This search finds the biaxial strain in the (11-20) plane that gives GaInO3 (R3c) a density of 6.88 g/cm³, within 0.02 g/cm³. Each run is a PW91 calculation in SIESTA. Calculations are available only at -3, -1.5, 0, +1.5 and +3 %.

Run one, at 0 %: 6.64 g/cm³.
The current value is too low, and stretching a crystal usually lowers its density. This points to −1.5 % as the next setting. It gives 6.76 g/cm³.
Drawing a straight line through the last two points puts the target near −3.0 %. At −3 %, the nearest available setting, the value is 6.89 g/cm³.
The result lies close enough to 6.88 g/cm³, within the tolerance, and the search is complete.